# Biaxial strain in the (001) plane as a means to set the mean nearest-neighbour distance of MnZnCdS3 (Imm2)

For MnZnCdS3 (Imm2), the mean nearest-neighbour distance is to reach 2.359 Å, within 0.001 Å. The biaxial strain in the (001) plane needed for this is found with PBEsol calculations in GPAW 26.7.0. Values can be obtained at -1.5, -0.75, 0, +0.75 and +1.5 %, but not in between.

At 0 %, the first run gives 2.364 Å. So far the value is too high. It is known that stretching a crystal usually moves its atoms apart. The search therefore moves to −1.5 %, which gives 2.356 Å. By a linear estimate from the last two runs, the target lies at about −0.94 %. The next run is at −0.75 %, the closest setting. It gives 2.360 Å. The target is met at −0.75 %, with 2.360 Å. In total, three runs were made.